We want to find the share of In replaced by Ga at which In2AsP (P-4m2) has a bulk modulus of 59.1 GPa, allowing 0.9 GPa either way. Each run is a calculation with SevenNet-0 in SevenNet. Runs are available at 0, 25, 50, 75 and 100 % and at no other settings.

Our starting point is 0 %, which gives 50.2 GPa. The value from the first run, made at the end of the range, is too low. The remaining settings all lie on one side, so 25 % comes next. It yields 53.2 GPa. From a linear estimate through the last two runs we get about 74 %, so we run at the nearest available setting, 75 %. It gives 64.8 GPa. Drawing a straight line through the last two results, we expect the target near 50 %. We run at 50 %, the closest setting we can use, and get 59.0 GPa. This is within the tolerance of the target, so the search ends here after four runs.